To find a Sommerfeld coefficient of 2.3 mJ/(K²·mol of atoms) within 0.1 mJ/(K²·mol of atoms) among 13 crystals that contain niobium, the candidates are calculated one by one with PBEsol+DMFT in w2dynamics. All calculations start from structures relaxed beforehand with r2SCAN. The DMFT results are for the paramagnetic state at 600 K.

The following table reports the maximum instantaneous d-shell moment of each candidate from earlier calculations.

| candidate | max. instantaneous moment of a d shell (μB) |
|---|---|
| NbAg (CsCl type) | 1.8 |
| Nb2V (I4/mmm) | 1.9 |
| HfTi2NbN4 (P4/mmm) | 1.6 |
| Nb2V2N5 (Cm) | 1.7 |
| BaSrTiNbO6 (F-43m) | 1.4 |
| TaNbGe (I4/mmm) | 1.7 |
| Nb2AlC (R-3m) | 1.7 |
| NbO2 (I4_1/amd) | 1.5 |
| NbWSi2C4 (P3m1) | 1.6 |
| Ta2Nb2CN3 (P3m1) | 1.6 |
| Nb4N5 (I4/m) | 1.6 |
| HfTaNb2C2 (P3m1) | 1.7 |
| NbAl5Rh4 (P4/mmm) | 1.7 |

The choice of candidates is guided by earlier results for crystals that contain niobium, in which a larger maximum instantaneous d-shell moment mostly coincides with a larger Sommerfeld coefficient. The first candidate is Nb4N5, with a Sommerfeld coefficient of 0.5 mJ/(K²·mol of atoms). This result is too low, so the next candidate has a larger maximum instantaneous d-shell moment: Nb2V, with 1.9 μB. It gives 4.6 mJ/(K²·mol of atoms). This result is too high, so the next candidate has a smaller maximum instantaneous d-shell moment: Nb2V2N5, with 1.7 μB. It gives 1.3 mJ/(K²·mol of atoms). From a linear estimate, the target corresponds to a maximum instantaneous d-shell moment of about 1.8 μB. The search continues with NbAg, whose maximum instantaneous d-shell moment of 1.8 μB is nearest, and obtains 2.3 mJ/(K²·mol of atoms). This crystal matches the target 2.3 mJ/(K²·mol of atoms), so the search stops here after four runs.